Target: an ionisation energy of 4.159 eV for Si3Sn (P-3m1), to within 0.030 eV, by varying the thickness of a hydrogen-capped film with (10-10) faces. Calculations were done with PBE in VASP. Calculations can only be run at the following settings: 3.5, 7, 10.5 and 14 Å.

At 7 Å the result is 4.398 eV. Too high, but a single run gives no direction, so we added a run at 3.5 Å. It gives 4.701 eV. Wrong direction: the other side, at 10.5 Å, yields 4.258 eV. The change was in the right direction but too small, so the next run is at 14 Å, giving 4.179 eV. Close enough to 4.159 eV, so the search is complete.